The goal here is to find, among 10 nitrogen-doped crystals that contain oxygen, one with a substitution energy of 5.17 eV, within 0.10 eV. Candidates were calculated one after another with PBEsol in VASP 6.6.1.

Below, each candidate is listed with its change in volume per atom as found in earlier calculations.

| candidate | crystal structure | defect | change in volume (%) |
|---|---|---|---|
| LiHC2O2 | P-1 | N-doped, cell of 36 atoms | 0.05 |
| Al2O3 | R-3c | N-doped, cell of 40 atoms | 0.65 |
| Na2Zn2O3 | P4_32_12 | N-doped, cell of 28 atoms | 0.50 |
| YAgO2 | P6_3/mmc | N-doped, cell of 32 atoms | 0.29 |
| Al2SiO5 | Pnma | N-doped, cell of 32 atoms | 1.05 |
| In2PO5 | P-1 | N-doped, cell of 32 atoms | 0.13 |
| TaWO4 | Cmmm | N-doped, cell of 24 atoms | 0.33 |
| SnO2 | rutile | N-doped, +2% biaxial strain in the (001) plane, cell of 24 atoms | 0.48 |
| SrPd3O4 | Pm-3n | N-doped, cell of 32 atoms | -0.03 |
| ReW2O9 | Cmmm | N-doped, cell of 24 atoms | 1.12 |

Within nitrogen-doped crystals that contain oxygen, the change in volume per atom and the substitution energy have mostly risen together in earlier results: a larger change in volume per atom, a higher substitution energy. That helps decide where to look.

Starting with N-doped YAgO2, the calculated substitution energy is 5.00 eV.

The value falls short, which points to a crystal with a larger change in volume per atom. Next is N-doped TaWO4 (0.33 %), giving 2.46 eV.

With N-doped TaWO4 the value went the wrong way, contrary to the rule of thumb. Clearly the change in volume per atom does not decide everything, and the search goes on. Since the value is too low, the next candidate should have a larger change in volume per atom. That is N-doped Al2SiO5, at 1.05 %, and it yields 5.16 eV.

That settles it. This crystal is the one looked for, after three runs in total.